Searching crystals of space group Pm that contain sulfur for a chosen formation energy

Which of 11 crystals of space group Pm that contain sulfur has a formation energy of -0.32 eV/atom, within 0.02 eV/atom? The formation energy is calculated with PBE in SIESTA, one candidate at a time.

For each candidate, the mean nearest-neighbour distance is already known from previous calculations. The table lists these values.

<table>
<tr><th>candidate</th><th>mean nearest-neighbour distance (Å)</th></tr>
<tr><td>TaNbS5</td><td>2.3858</td></tr>
<tr><td>Zn8Te5Se2S</td><td>2.5443</td></tr>
<tr><td>Nb2Mo2SeS5</td><td>2.4518</td></tr>
<tr><td>Zn3GeTeSe2S</td><td>2.5069</td></tr>
<tr><td>Zn4SeS3</td><td>2.3600</td></tr>
<tr><td>Hg4SeS3</td><td>2.5746</td></tr>
<tr><td>Mn3HgSeS3</td><td>2.4629</td></tr>
<tr><td>CdHg5S6</td><td>2.6012</td></tr>
<tr><td>Cd4SeS3</td><td>2.5648</td></tr>
<tr><td>Sr2SeSO6</td><td>1.8689</td></tr>
<tr><td>Cd3HgSeS3</td><td>2.5731</td></tr>
</table>

Earlier results for crystals of space group Pm that contain sulfur show that those with a larger mean nearest-neighbour distance mostly have a higher formation energy. This guides the choice of the next candidate.

First comes Cd4SeS3, with a formation energy of -0.70 eV/atom.

Too low. The search moves to a larger mean nearest-neighbour distance and takes CdHg5S6 (2.6012 Å). Its result is -0.31 eV/atom.

That settles it: this is the crystal that was looked for.